I searched 16 crystals that contain selenium for a band gap of 0.9 eV, with a tolerance of 0.1 eV, calculating one candidate at a time with HSE06 in the unnamed code.

I collected the mean nearest-neighbour distance of the candidates from earlier calculations in this table:

| candidate | mean nearest-neighbour distance (Å) |
|---|---|
| TiPbSe3 (P4mm) | 2.5148 |
| Lu2SeS (P4/mmm) | 2.7521 |
| LuSe (rock salt) | 2.8104 |
| Pb2SeS (P4/mmm) | 3.0359 |
| SnPb4TeSe4 (R3m) | 3.0800 |
| Pb2TeSe (C2/m) | 3.1026 |
| HfSe2 (P4_2/nmc) | 2.6626 |
| Pb6Te3SeS2 (Pmmm) | 3.1326 |
| Lu4Se3S (Pm-3m) | 2.7820 |
| ZnBeTeSe (P222_1) | 2.3830 |
| MgZnSe2 (R3m) | 2.5018 |
| ZnBeTeSe (Pmm2) | 2.3835 |
| ZnBeTeSe (Ima2) | 2.3732 |
| CdSe (wurtzite) | 2.6595 |
| Lu4SeS3 (Pm-3m) | 2.7210 |
| ZnBeTeSe (I-4m2) | 2.3778 |

Among crystals that contain selenium, a larger mean nearest-neighbour distance has mostly gone with a smaller band gap in earlier results. I relied on that when picking candidates.

First I calculated Lu4SeS3 and got 0.0 eV. The value is too low, so MgZnSe2 is tried next for its smaller mean nearest-neighbour distance of 2.5018 Å. It gives 2.7 eV. The straight line through the last two points hits the target around a mean nearest-neighbour distance of 2.6479 Å. CdSe is closest among the rest, with 2.6595 Å, and gives 1.5 eV. This is too high, so a crystal with a larger mean nearest-neighbour distance is next: HfSe2, with 2.6626 Å. It gives 0.8 eV. So this crystal is the answer, after four runs.